# Selecting among films that contain antimony by electron affinity

Which of 11 films that contain antimony reaches an electron affinity of 4.082 eV, within 0.020 eV? Candidates are calculated one after another with LDA in VASP.

The band gap of each candidate is known from earlier calculations and is listed below.

```
candidate         crystal structure                     film  band gap (eV)
AlIn2Sb3(11-20)                P3m1                    9.0 Å            0.7
Al5SbAs3P(11-20)                R3m                    8.1 Å            0.9
NaAg2SbS4(100)                I-42m                    6.1 Å            1.3
Ga2SbAs(110)                      –   9 Å, As at the surface            0.6
Ga3SbAs2(10-10)                   –  10 Å, Sb at the surface            0.2
GaAlSb2(11-20)                  R3m                    8.6 Å            0.6
AlIn2SbAs2(010)                Imm2                    8.6 Å            0.6
AlGaSbAs(11-20)                P3m1                    4.1 Å            1.5
GaInSb2(11-20)                 P3m1                    8.8 Å            0.9
LiZnSb(11-20)                P6_3mc                    6.5 Å            0.3
In5Sb3P2(110)                     –   11 Å, P at the surface            0.3
```

Earlier results for films that contain antimony mostly pair a larger band gap with a smaller electron affinity. The next candidate is chosen on that basis.

The first candidate is Ga2SbAs(110), with an electron affinity of 4.345 eV. The value is too high. NaAg2SbS4(100), whose band gap is larger at 1.3 eV, gives 4.074 eV. This is close enough to 4.082 eV. The crystal sought has been found after two runs.